## A target transverse speed of sound among crystals of space group Cm that contain oxygen

The search covers 14 crystals of space group Cm that contain oxygen and seeks a transverse speed of sound of 3.35 km/s, within 0.06 km/s. The transverse speed of sound of each candidate is calculated separately with MACE-MPA-0 in MACE. Earlier calculations give the mean nearest-neighbour distance of each candidate, listed in the following table.

```
candidate,mean nearest-neighbour distance (Å)
BaSrZrRuO6,2.1873
La4Te3SO4,2.4747
Lu2TaAsO8,1.9422
Ge4SN4O,1.8637
LuY3O6,2.2570
MgZn3CdO5,2.0174
Li3AlGaInO6,2.0121
Mg2Zn3O5,1.9931
Ti3NbO8,1.8946
MgZn2HgO4,2.0326
Lu3AlO6,2.0102
MgZn5Al3GaO12,1.9486
KZrTiBiO6,2.0318
In2GeSnO7,1.9072
```

For crystals of space group Cm that contain oxygen, earlier results indicate that the mean nearest-neighbour distance and the transverse speed of sound mostly move in opposite directions: a larger mean nearest-neighbour distance tends to accompany a smaller value of transverse speed of sound. The choice of candidates follows this. For Ti3NbO8, the first candidate, the calculation gives 3.53 km/s. To bring the value down, the next candidate is MgZn5Al3GaO12, with a larger mean nearest-neighbour distance of 1.9486 Å. Its result is 3.32 km/s. With this result the search for a crystal matching 3.35 km/s is complete.